Which of 14 crystals that contain antimony has a maximum zone-centre phonon frequency without LO shift of 338.9 cm⁻¹, within 20.0 cm⁻¹? To find out, the maximum zone-centre phonon frequency without LO shift is calculated for one candidate at a time with PET-MAD-S 1.6 in UPET. Each candidate's bulk modulus is available from earlier calculations, and the table that follows sets these values side by side.

\begin{tabular}{lrr}
\hline
candidate & structure & bulk modulus (GPa) \\
\hline
Na6BiSb & P-6m2 & 19.8 \\
Sn2SbI & P4/mmm & 35.7 \\
Ga5InSb6 & P3m1 & 46.6 \\
AlGa3SbAs3 & Pmm2 & 61.2 \\
GaIn2B3Sb6 & P3m1 & 59.2 \\
Al5Sb3As2 & R3m & 56.2 \\
OsSbP & Pmn2\_1 & 148.5 \\
In8Sb3As5 & Pm & 50.0 \\
Ba2SbI & P4/mmm & 28.2 \\
Al3SbAs2 & I-4m2 & 61.3 \\
Ga5In3Sb8 & P3m1 & 45.3 \\
B3SbAsP & P3m1 & 134.6 \\
Ga3In2Sb4P & R3m & 47.4 \\
GaIn5SbP5 & P3m1 & 61.6 \\
\hline
\end{tabular}

Since earlier results for crystals that contain antimony show that a higher bulk modulus mostly goes with a higher maximum zone-centre phonon frequency without LO shift, the bulk modulus of each candidate serves as a guide in choosing which one to try. For the first candidate, Ga5In3Sb8, the maximum zone-centre phonon frequency without LO shift is found to be 217.9 cm⁻¹. The result falls short of the target. We therefore choose GaIn5SbP5, with its higher bulk modulus of 61.6 GPa, and the calculation gives 348.9 cm⁻¹. Because this result meets the target of 338.9 cm⁻¹ within the tolerance, this crystal is the one the search was after.